Goal: a band gap of 1.482 eV, to within 0.200 eV. The candidates are 14 crystals that contain germanium. r2SCAN+D3(BJ)-ATM calculations in the unnamed code are run for one at a time.

From earlier calculations, we already have the mean nearest-neighbour distance for each candidate:

| candidate | mean nearest-neighbour distance (Å) |
|---|---|
| Pt8Si3Ge (P4/mmm) | 2.4708 |
| GeO2 (rutile) | 1.8752 |
| Sr2HfGeO6 (Fm-3m) | 2.0855 |
| Ti2SiGeO8 (I-4m2) | 1.7232 |
| ZrTi3Ge2 (I4mm) | 2.6861 |
| Ge2CO6 (C222) | 1.5325 |
| In4GeSb2Se (I-42m) | 2.6876 |
| Cs4GeSnI11Cl (Cm) | 3.0354 |
| Si2GeSnC2 (P3m1) | 1.9865 |
| In2SiGeO7 (Cm) | 1.7522 |
| TiNbSi3Ge (C222) | 2.5551 |
| Si2GeSnO8 (Pm) | 1.8249 |
| GeS2 (P4_2/nmc) | 2.2356 |
| CdGeAs2 (I-42d) | 2.4861 |

For crystals that contain germanium, earlier results help. When the mean nearest-neighbour distance is larger, the band gap is mostly smaller. The choice follows this trend.

1. The search begins with ZrTi3Ge2. It gives 0.000 eV.
2. This falls short. A smaller mean nearest-neighbour distance should help, so GeS2 is tried. Its mean nearest-neighbour distance is 2.2356 Å, its result 1.541 eV.

It meets the tolerance. This crystal is the answer, found after two runs.